# Searching over share of N replaced by C for a target product of resistivity and mean free path in HfN (rock salt)

Using PBEsol in VASP 6.6.1, I searched for the share of N replaced by C that brings the product of resistivity and mean free path of HfN (rock salt) to 13.0 ×10⁻¹⁶ Ω m², within 1.0 ×10⁻¹⁶ Ω m². The settings are limited to 0, 33.3, 66.7 and 100 %, so any run has to use one of them.

At 33.3 %, the first run gave 9.0 ×10⁻¹⁶ Ω m². The value is too low, and one run alone does not show the direction. A second run at 66.7 % gave 13.5 ×10⁻¹⁶ Ω m². Since this lies within the tolerance, no further runs were needed. The search took two runs in total. Exactly 13.0 ×10⁻¹⁶ Ω m² would be reached at about 63.0 %, by interpolation between the runs.